The search is for a crystal among 12 crystals that contain phosphorus whose effective electron mass is 0.294 mₑ within 0.020 mₑ. Calculations with r2SCAN in GPAW are done for one candidate at a time. Earlier calculations provide minimum direct gap for all candidates, as summarised below.

| candidate | structure | minimum direct gap (eV) |
|---|---|---|
| SrCaPCl | P4/mmm | 0.5 |
| In3BP4 | P-43m | 1.2 |
| Ga2BP3 | P3m1 | 1.1 |
| Sc2BeP2S | P-6m2 | 1.5 |
| In7As2P5 | C2 | 0.7 |
| BaCa2AsP | P4mm | 2.3 |
| VPO5 | C2/c | 1.5 |
| K4ZnAsP | R3m | 1.3 |
| Zn2PHO5 | P-1 | 4.1 |
| Ga4As3P | Cm | 1.2 |
| LiZnP | half-Heusler | 2.2 |
| HgP2 | P2_1/c | 0.4 |

Previous results on crystals that contain phosphorus were used as a guide. For these, a larger minimum direct gap has mostly been accompanied by a larger effective electron mass.

Starting with Sc2BeP2S, a value of 0.638 mₑ is found.

Too high a value is obtained, so the search moves to a smaller minimum direct gap. SrCaPCl, at 0.5 eV, gives 0.268 mₑ.

A straight line through the last two results puts the target at a minimum direct gap of about 0.6 eV. Of the remaining candidates, In7As2P5 comes nearest (0.7 eV), and it gives 0.053 mₑ.

For In7As2P5, the result went the wrong way despite its minimum direct gap. Other factors besides minimum direct gap clearly play a part, so further candidates are calculated. To bring the result up, In3BP4 was tried, having a larger minimum direct gap of 1.2 eV. It gives 0.261 mₑ.

From a straight line through the two most recent results, a minimum direct gap of about 1.3 eV is expected to meet the target. K4ZnAsP, with 1.3 eV, is nearest among those left and yields 0.280 mₑ.

The search therefore stops here, since this is the crystal that was sought.